Which of 12 crystals of space group Cmce has a maximum zone-centre phonon frequency without LO shift of 96.7 cm⁻¹, within 20.0 cm⁻¹? We calculate the maximum zone-centre phonon frequency without LO shift one candidate at a time with MACE-MPA-0 in MACE.

Earlier calculations provide the following values of mean nearest-neighbour distance for the candidates.

```
candidate   mean nearest-neighbour distance (Å)
LaSO                                      2.299
LaTeO                                     2.569
MgHfO3                                    2.079
Ga                                        2.520
RuGe2                                     2.568
Sr2Tl2CuO6                                2.120
LaSeO                                     2.410
Ca2IrO4                                   2.092
LaBi2                                     3.234
PtGe2                                     2.596
LaSn2                                     3.160
Ca2RhO4                                   2.094
```

Earlier results show a trend for crystals of space group Cmce. A larger mean nearest-neighbour distance usually comes with a lower maximum zone-centre phonon frequency without LO shift. We choose candidates with this in mind.

The first candidate is LaTeO. Its maximum zone-centre phonon frequency without LO shift comes out as 407.1 cm⁻¹. Too high. Next is LaSn2, whose mean nearest-neighbour distance is larger, at 3.160 Å. The result is 130.0 cm⁻¹. A line through the last two points suggests a mean nearest-neighbour distance of roughly 3.231 Å. Among those left, LaBi2 is closest at 3.234 Å and gives 107.6 cm⁻¹. This is the crystal we wanted. We stop here.